Goal: a band gap of 1.26 eV (tolerance 0.02 eV) for BP (zinc blende), by adjusting the volume per atom. Method: revPBE in VASP 6.6.1. My runs are restricted to a fixed set of settings, namely 10.981, 11.074, 11.448, 12.149 and 13.454 Å³.

I started at 11.448 Å³ and obtained 1.21 eV. The value is below the target. To find the direction, I tried 10.981 Å³, which gave 1.15 eV. From a straight line through the last two runs I expected the target near 11.837 Å³. The run at 12.149 Å³, the nearest setting, gave 1.30 eV. I found no setting that gives 1.26 eV within the tolerance. The settings 11.448 Å³ and 12.149 Å³ are adjacent, and their results lie on either side of the target without reaching it. Of the two, 12.149 Å³ comes closest with 1.30 eV. Interpolating linearly, the target would be reached at about 11.837 Å³.